Band gap across crystals of four elements: searching for a target value

To find which of 8 crystals of four elements has a band gap of 8.632 eV within 0.200 eV, I calculated the band gap for one candidate at a time with revM11 in VASP. Before these calculations, the structures had been relaxed with a different method, r2SCAN. For each candidate the mean atomic mass is already available:

```
candidate   structure  mean atomic mass (u)
Al4SbAsP2       I-42m                    46
Ba2TaBiO6         R-3                    76
In4SbAsP2       I-42m                    90
MgAg2GeSe4      I-42m                    79
Ba2TaAsO6       Fm-3m                    63
Ga4SbAsP2       I-42m                    67
ZnAg2GeTe4        I-4                   108
InTlTeS4          I-4                    82
```

For crystals of four elements, previous results suggest that the mean atomic mass and the band gap tend to move in opposite directions. So a candidate with a higher mean atomic mass is likely to have a smaller band gap. The first candidate is In4SbAsP2, and its band gap comes out at 4.403 eV. The result is below the target, so I moved to a crystal with a lower mean atomic mass, namely Ba2TaAsO6 (63 u). That gives 8.566 eV. So this crystal is the one, found after two runs.